Among 11 crystals of three elements, I look for one with an effective hole mass of 0.402 mₑ, within 0.050 mₑ, calculating one candidate at a time with PBE+D3 in VASP 6.6.1. I relaxed the crystal structures beforehand with PBE+D3(BJ), a different method from the one behind these values.

The band gap of each candidate is known from earlier calculations and appears in the table below.

| candidate | structure | band gap (eV) |
|---|---|---|
| In6Se5S | Cm | 0.377 |
| MgCdCl4 | C2/m | 3.934 |
| CaMg2I6 | C2/m | 3.454 |
| GaIn3S4 | Pm | 0.822 |
| MgSbSe3 | R-3 | 0.864 |
| Sb3As5O12 | P1 | 3.227 |
| CdPbTe2 | R3m | 0.689 |
| Sb3AsO6 | P2_1 | 2.909 |
| GaIn3Se4 | P3m1 | 0.350 |
| In3Se2S | Cm | 0.468 |
| In4Se3S | P3m1 | 0.397 |

Earlier results for crystals of three elements show that those with a larger band gap mostly have a larger effective hole mass, and I use that to guide the choice.

The first candidate is Sb3As5O12, with an effective hole mass of 2.857 mₑ.

Since the result lies above the target, I pick GaIn3Se4, whose band gap is smaller at 0.350 eV. It gives 0.126 mₑ.

The linear estimate from the last two results points to a band gap of about 0.641 eV. CdPbTe2 is nearest among those left, with 0.689 eV, and comes out at 0.390 mₑ.

It falls within the tolerance, so this crystal is the one, found after three runs.